### Tuning the mean nearest-neighbour distance of Y2Mg3As4 (P-43m) by biaxial strain in the (001) plane

Calculations with PBE, carried out in VASP, are used to find the biaxial strain in the (001) plane at which Y2Mg3As4 (P-43m) has a mean nearest-neighbour distance of 2.7615 Å, to within 0.0010 Å. At settings other than -0.75, 0, +0.75 and +1.5 %, no runs could be done.

The calculation at 0 % serves as a starting point and gives 2.7481 Å.

It is known that stretching a crystal usually moves its atoms apart. With the current value too low, the search therefore moves to +0.75 %, where the result is 2.7549 Å.

Drawing a straight line through the two most recent results gives an estimate of about +1.48 %. At the nearest available setting, +1.5 %, the value is 2.7620 Å.

The deviation from the target is now within the tolerance, and the search is concluded.